This section finds, by WC calculations in SIESTA, the biaxial strain in the (0001) plane at which the density of GaCuO2 (P6_3/mmc) comes within 0.01 g/cm³ of 6.32 g/cm³. Calculations are available only at -1.5, -1, -0.5 and 0 %.

Starting at 0 %, the value obtained is 6.22 g/cm³.
It is known that stretching a crystal usually lowers its density. As the value so far is too low, the search continued with −0.5 %. The result was 6.27 g/cm³.
The straight line through the previous two results meets the target at roughly −1.00 %, so the next run is at −1 %, the closest setting available. It gives 6.32 g/cm³.
This is within the tolerance of the target, and the search ends.